Which of the crystals of space group P3m1 has the wanted effective hole mass

The question is this. Which of 12 crystals of space group P3m1 has an effective hole mass of 0.130 mₑ, within 0.030 mₑ? The effective hole mass is calculated for one candidate at a time, with PBEsol in VASP.

For each candidate, the minimum direct gap has already been calculated. We collect these values here.

```
candidate     minimum direct gap (eV)
MgZn3Se2S2                       1.48
MgZn2CdSe4                       0.95
CuAgBrCl                         0.32
LuCuIN                           1.29
Zn3Cd2HgTe6                      0.34
La2YAlO6                         2.86
Cd2PbSe3                         0.98
Zn2Cd2Te2SeS                     0.60
Mg3ZnSe2S2                       1.96
Mg3Zn3Se5S                       1.70
Zn5PbTe6                         1.12
Al4GaInAs6                       0.62
```

Earlier results suggest a rule that holds for crystals of space group P3m1. Where the minimum direct gap is larger, the effective hole mass is mostly larger as well. We follow this rule in choosing candidates. The first candidate is Cd2PbSe3. Its effective hole mass comes out as 0.842 mₑ. The value is too high. A smaller minimum direct gap is called for, so Zn2Cd2Te2SeS comes next (0.60 eV). The result is 0.200 mₑ. This is too high. The next candidate should have a smaller minimum direct gap. We take Zn3Cd2HgTe6, with a minimum direct gap of 0.34 eV. It gives 0.137 mₑ. This is the crystal we were looking for.